The task was to find which of 14 crystals that contain niobium had an elastic constant C12 of 112.2 GPa, within 3.0 GPa. The elastic constant C12 was calculated with PET-OMAD-S in UPET 0.3.1 for one candidate at a time.

The table below lists the formation energy of each candidate, taken from earlier calculations.

```
candidate	formation energy (eV/atom)
TiNbN2 (R3m)	-1.236
TaNb4CN4 (P-6m2)	-1.156
TaNb2C3 (I4/mmm)	-0.653
Nb2Si4Ge3C3 (P3m1)	0.179
Ta2Nb3As5 (R-3m)	-0.194
NbTe4 (P4/mcc)	-0.336
TaNbVC2 (R3m)	-0.571
NbRhGe (half-Heusler)	-0.598
TaNb2P3 (P-3m1)	-0.625
Nb7Au (Im-3m)	-0.040
HfTi2NbN4 (P-6m2)	-1.741
Nb2Ge3C5 (R3m)	0.393
NbMoB4 (P6/mmm)	-0.549
ZrHfNb2N4 (P-6m2)	-1.628
```

Earlier results for crystals that contain niobium showed that those with a higher formation energy mostly had a lower elastic constant C12, and this was used to guide the choice of candidates.

For the first candidate, NbRhGe, the elastic constant C12 was 147.9 GPa. The value was too high. The next candidate therefore had a higher formation energy: Ta2Nb3As5, with −0.194 eV/atom, which gave 121.3 GPa. From a straight line through the last two results, the target corresponded to a formation energy of about −0.056 eV/atom. Among the candidates left, Nb7Au was nearest at −0.040 eV/atom. Its result was 134.1 GPa. Contrary to the rule of thumb, the result for Nb7Au was further from the target. So the formation energy was not all that counted, and I carried on with the search. To bring the value down, a candidate with a higher formation energy was needed. The choice was Nb2Si4Ge3C3, at 0.179 eV/atom, and its result was 111.4 GPa. This crystal was therefore the one sought, found after four runs.